### Search of films with (10-10) faces for a set value of electron affinity

This section records a search among 14 films with (10-10) faces for one with an electron affinity of 0.931 eV, with a tolerance of 0.100 eV. Candidates are calculated one after another with PBE0@PBE using GPAW 26.7.0. Each structure had first been relaxed with PBEsol. The following table lists the band gap of the candidates, drawn from calculations carried out earlier.

```
candidate        crystal structure                     film  band gap (eV)
Cd4Se3S(10-10)                   –   15 Å, S at the surface            2.6
CdS(10-10)                wurtzite                    3.6 Å            3.7
NaS(10-10)                   P-62m                    4.4 Å            3.0
Pb3Te2Se(10-10)              P-3m1                   15.5 Å            1.5
Zn2SeS(10-10)               P6_3mc                   10.1 Å            3.5
SrLi4P2(10-10)                R-3m                    6.1 Å            1.3
Cd4TeSe3(10-10)                  –  15 Å, Te at the surface            2.0
YF3(10-10)                   P-3m1                   13.6 Å           10.2
MgS(10-10)                  P6_3mc                   10.4 Å            4.2
Ca2PbF6(10-10)               P-3m1                   10.3 Å            6.8
Ga2InN3(10-10)                   –   8 Å, In at the surface            1.9
SiC(10-10)                  P6_3mc          8.0 Å, H-capped            4.4
CdPbS2(10-10)                 R-3m                    3.5 Å            2.0
CdSe(10-10)                      –  15 Å, Se at the surface            2.5
```

Earlier results for films with (10-10) faces show that those with a larger band gap mostly have a smaller electron affinity. This trend, which holds for films with (10-10) faces, guides the choice of candidates. The first calculation, for CdSe(10-10), yields 4.125 eV. The value is too high. A crystal with a larger band gap is taken next, Ca2PbF6(10-10) (6.8 eV), and gives 1.340 eV. This is too high, so the next candidate has a larger band gap: YF3(10-10), with 10.2 eV. It gives 0.970 eV. This is the crystal sought, as its value is close enough to 0.931 eV.